Matching a target Fermi velocity within crystals of two elements

Among 10 crystals of two elements, I want one whose Fermi velocity is 5.540 ×10⁵ m/s, within 0.090 ×10⁵ m/s. I run PW91 in ABINIT, one candidate after another. All structures had been relaxed with PBE first. The mean atomic mass is known in advance for all candidates:

| candidate | structure | mean atomic mass (u) |
|---|---|---|
| FeCo | CsCl type | 57.39 |
| TiW | Cmmm | 115.85 |
| TaNb | P4/mmm | 136.93 |
| VW | Cmmm | 117.39 |
| TiTa | P4/mmm | 114.41 |
| ScTa | P4/mmm | 112.95 |
| TaW | Cmmm | 182.39 |
| TiW | P4/mmm | 115.85 |
| FeNi | R-3m | 57.27 |
| FeNi | CsCl type | 57.27 |

Earlier results for crystals of two elements show that those with a higher mean atomic mass mostly have a higher Fermi velocity. I use this to choose candidates.

TiTa comes first. It gives 3.557 ×10⁵ m/s. Too low a result was obtained, and the next candidate, TaW, was picked for its higher mean atomic mass of 182.39 u. Its result is 6.388 ×10⁵ m/s. Too high. Moving to a lower mean atomic mass, the next choice is TaNb (136.93 u), which yields 5.519 ×10⁵ m/s. This crystal fits, which ends the search.